## Tuning the lattice parameter a of Bi2Te2Se (single layer) by share of Te replaced by S

At which share of Te replaced by S does the lattice parameter a of Bi2Te2Se (single layer) reach 4.1245 Å, within 0.0100 Å? We answer this with PBE calculations in GPAW 26.7.0. Only the settings 0, 16.7, 50, 83.3 and 100 % are available, so the search is limited to these values.

Run one is at 0 %. It gives 4.3429 Å. The value from the first run, made at the extreme setting, is too high. With only one direction left, we take 16.7 % next. The result is 4.3003 Å. Following a straight line through the two latest results, the target should lie near 86 %. The run at 83.3 %, the nearest setting, gives 4.1244 Å. The result matches the target within the tolerance, so we stop here.